Which pressure gives AlInAs2 (P-4m2) a minimum direct gap of 1.50 eV, within 0.01 eV? Calculations with HSE06@PBE in GPAW will tell us. Just so it's clear where the structures come from, they had been relaxed with PBEsol beforehand, not with the method used for these values. The runs available to us cover 0, 0.5, 1 and 2 GPa, and nothing in between.

First we try 0 GPa, which gives 1.40 eV. Because the first run used an extreme setting and undershot, every remaining candidate lies on the same side. Next up is 1 GPa, and it comes out at 1.50 eV. So we are within the tolerance of the target and can stop here.